### Finding a crystal with a required density among crystals that contain nitrogen

In this example we ask which of 11 crystals that contain nitrogen has a density of 5.0 g/cm³, within 0.1 g/cm³. The density is calculated for one candidate at a time, using SCAN in VASP. To guide the search we use the mean atomic mass, which is known for each candidate and shown in the following table.

| candidate | structure | mean atomic mass (u) |
|---|---|---|
| TiNbN2 | P4/mmm | 42.2 |
| BaHfN2O8 | P-3m1 | 39.3 |
| ZrTiCN | R3m | 41.3 |
| InBSbN | R3m | 65.3 |
| Ti3Nb2C2N3 | R3m | 39.5 |
| InBN2 | P-6m2 | 38.4 |
| Sc3InN4 | Cmmm | 38.2 |
| Ti4AlCN4 | R3m | 28.6 |
| Ca6SiBiN2 | Fm-3m | 50.6 |
| TaVN2 | P-6m2 | 65.0 |
| ZnN | zinc blende | 39.7 |

Among crystals that contain nitrogen, a higher mean atomic mass has mostly gone together with a higher density in earlier results. This helps us decide which candidate to try next. Our starting candidate is ZnN, whose density is found to be 5.7 g/cm³. We are above the target, so we look for a lower mean atomic mass. The choice falls on Sc3InN4, with 38.2 u, which gives 5.4 g/cm³. The result exceeds the target. Following the rule of thumb, we move to a lower mean atomic mass and calculate Ti4AlCN4, whose mean atomic mass is 28.6 u. The result is 5.0 g/cm³. This crystal therefore meets the target of 5.0 g/cm³, and the search is complete. It took three runs.